**Finding the pressure that gives Cu3AuSn4 (P2/m) a chosen mean nearest-neighbour distance**

Here we search for one setting. What pressure brings the mean nearest-neighbour distance of Cu3AuSn4 (P2/m) to 2.621 Å? We accept any result within 0.002 Å. The runs use SIESTA 5.4.2 with PBE. Runs are possible at 0, 1.5, 3 and 4.5 GPa, and at no other setting.

We start at 0 GPa. The result is 2.665 Å. We are too high at the moment. Recall that pressure usually brings the atoms closer together. This points us to 3 GPa, which gives 2.636 Å. Draw a straight line through the last two runs. It reaches the target at about 4.6 GPa. The nearest available setting is 4.5 GPa. It gives 2.621 Å. The result lies within the tolerance. The search is over after three runs.